## Finding the biaxial strain in the (0001) plane that gives LaMg2TaO6 (R-3) a chosen in-plane stress

For LaMg2TaO6 (R-3), we look for the biaxial strain in the (0001) plane that gives an in-plane stress of −3.04 GPa, to within 0.60 GPa. Each run is a PBEsol calculation in VASP 6.6.1. The choice is restricted to -2, -1, +1 and +2 %, since these are the only settings at which a run can be made.

The first run, at −2 %, gives −6.73 GPa.

So far the value is too low. Physics gives a clear hint here: more stretching needs more tensile stress. Following that hint, we move to −1 % and obtain −3.30 GPa. The run at −1 %, with −3.30 GPa, meets the target, and we stop after two runs.